At which biaxial strain in the (0001) plane does the band gap of MgZnO2 (R-3m) reach 2.64 eV, within 0.01 eV? We answer this with PBEsol calculations in FLEUR MaX-R8.1. Settings available for runs: -1, 0, +1 and +2 %. Intermediate values are not covered.

We start at 0 % and obtain 2.58 eV.

The value is too low. With a single point the direction is unclear, so we try −1 %, which gives 2.64 eV.

With this result inside the tolerance, the search is complete.